Among 8 crystals of space group Fm-3m that contain antimony, we search for an elastic constant C12 of 11.6 GPa, with a tolerance of 2.0 GPa. The elastic constant C12 is calculated for one candidate after another, with PET-OMAD-S in UPET. We already have the volume per atom for each candidate from earlier calculations. Here they are.

| candidate | volume per atom (Å³) |
|---|---|
| NaSbF6 | 18.8 |
| Li3Sb | 17.0 |
| Rb2NbSbO6 | 13.1 |
| Na3Sb | 25.9 |
| Sr6BiSbN2 | 27.3 |
| K2TaSbO6 | 12.6 |
| K3Sb | 36.8 |
| Ba2SbPS6 | 22.8 |

Earlier results for crystals of space group Fm-3m that contain antimony show a trend. Those with a larger volume per atom mostly have a lower elastic constant C12. I used this to choose the next candidate.

1. Our first candidate is Li3Sb, with a calculated elastic constant C12 of 27.4 GPa.
2. The value is too high, so the next crystal needs a larger volume per atom. We try Ba2SbPS6 (22.8 Å³) and get 32.8 GPa.
3. With Ba2SbPS6, we got further from the target. This does not fit the rule of thumb. The volume per atom is only part of the story. The search continues. Since the result is too high, we look for a larger volume per atom. Sr6BiSbN2 has 27.3 Å³. Its result is 20.4 GPa.
4. Since the result is too high, we look for a larger volume per atom. K3Sb has 36.8 Å³. Its result is 12.1 GPa.

This is within the tolerance. So this crystal is the one, found after four runs.